The target is a minimum direct gap of 2.8 eV, with a tolerance of 0.1 eV, and the candidates are 11 crystals that contain nitrogen. Their minimum direct gap is calculated individually with PBE in VASP 6.6.1. The crystal structures had previously been relaxed with r2SCAN. The mean atomic mass of each candidate is already known and is listed in the following table.

```
candidate   structure  mean atomic mass (u)
AlGa4BN6         P3m1                 33.39
AlIn3N4            Pc                 53.43
ScIn3N4            Pc                 55.68
Si3GeSeN4O         P1                 30.79
GaInN2         Pmn2_1                 53.14
KH2N         P4_2/ncm                 13.78
Al5BN6           P3m1                 19.15
GaAlN2          P-4m2                 31.18
ScAlN2          I-42d                 24.99
La3Ti2N3O4      I-4m2                 51.54
ScAlN2          P-6m2                 24.99
```

Earlier results for crystals that contain nitrogen show that those with a higher mean atomic mass mostly have a smaller minimum direct gap. This guides the choice of the next candidate. The first calculation, for ScIn3N4, yields a minimum direct gap of 0.9 eV. The result falls short of the target. The next candidate is therefore AlGa4BN6, whose mean atomic mass is lower at 33.39 u. Its result is 2.5 eV. A straight line through the two latest results reaches the target at a mean atomic mass near 29.21 u. With 30.79 u, Si3GeSeN4O is the nearest remaining candidate and gives 3.8 eV. By a linear estimate, the target corresponds to a mean atomic mass of about 32.79 u. The candidate nearest to this, GaAlN2 at 31.18 u, yields 2.8 eV. This crystal is therefore the one sought, and the search ends.